Calculations with PBE+D3(BJ) in VASP 6.6.1 were used to locate the strain along [1-100] under uniaxial stress at which the volume per atom of MoS2 (P6_3/mmc) came to 17.372 Å³, within 0.020 Å³. Only the settings 0, +1, +2 and +3 % were available for the calculations.

The first run, at 0 %, gave 17.265 Å³.

The result was too low, so the next setting was taken on the side indicated by the relation that stretching a crystal usually gives it more volume. +2 % was then calculated, giving 17.481 Å³.

A linear estimate based on the last two runs gave about +1.0 %, and the next calculation was made at the nearest setting, +1 %. It gave 17.371 Å³.

The target of 17.372 Å³ was thus met within the tolerance, and no further runs were made.